### Screening crystals that contain zirconium for a given maximum zone-centre phonon frequency without LO shift

The aim is to find, among 13 crystals that contain zirconium, one whose maximum zone-centre phonon frequency without LO shift equals 1110.6 cm⁻¹ within 30.0 cm⁻¹. Candidates are calculated one at a time with MACE-MPA-0+D3(BJ), using MACE. Below, each candidate is listed with its known mean atomic mass.

```
candidate   structure  mean atomic mass (u)
Zr3HfO8          R-3m                    48
ZrHfTi2Se8         Pm                    83
Sr2CaZr2O7       I4mm                    42
LaZrNO2          Pmma                    55
Sr3ZrHfO7        I4mm                    54
ZrSi2SnO8        P3m1                    33
ZrGeO4         Pmn2_1                    38
ZrSb2H2O6       P-3m1                    39
ZrAl2PbO6       I-42m                    45
CsZr2BiO6      P4/mmm                    62
ZrHf4S10         C2/m                    75
BaZrAl2O6      P4/mmm                    38
ZrTiS4          P-3m1                    45
```

Earlier results for crystals that contain zirconium link a higher mean atomic mass to a lower maximum zone-centre phonon frequency without LO shift in most cases, and the candidates are chosen accordingly.

We start with ZrTiS4, which gives 343.7 cm⁻¹. To raise the result, we select ZrSi2SnO8, with a lower mean atomic mass of 33 u. Its value is 1097.4 cm⁻¹. This matches the target of 1110.6 cm⁻¹, so the search ends with this crystal.